## Finding a target minimum direct gap among crystals that contain phosphorus

Which of 14 crystals that contain phosphorus has a minimum direct gap of 3.6 eV, within 0.3 eV? The minimum direct gap is calculated with HSE06@PBE in GPAW 26.7.0, one candidate at a time. Before these calculations, the structures had been relaxed with PBE.

Below, the candidates are listed with their known mean atomic masses.

| candidate | structure | mean atomic mass (u) |
|---|---|---|
| LiBeP | P4/nmm | 15.6 |
| Sb4PClO4 | C2/m | 61.7 |
| Mg2Cd2P2BrCl | C2 | 56.3 |
| GaB3P4 | P-43m | 28.3 |
| Al2GaPN2 | P2_1 | 30.4 |
| GaBPN | R3m | 31.4 |
| AlGa3As3P | Amm2 | 61.5 |
| Ga2InP3 | Imm2 | 57.9 |
| Al2GaP3 | I-4m2 | 36.1 |
| Si5P6O25 | R-3 | 20.2 |
| In6AsP5 | Cm | 76.6 |
| AlPO4 | P3_221 | 20.3 |
| Ca3PN | Pm-3m | 33.0 |
| B6P | R-3m | 13.7 |

Earlier results for crystals that contain phosphorus show that those with a higher mean atomic mass mostly have a smaller minimum direct gap. This guides the choice of the next candidate.

The search begins with GaB3P4, whose minimum direct gap is 1.2 eV.

The result is too low. We move to a crystal with a lower mean atomic mass, B6P (13.7 u), which gives 3.5 eV.

So this crystal meets the target 3.6 eV, and no further candidates need to be checked.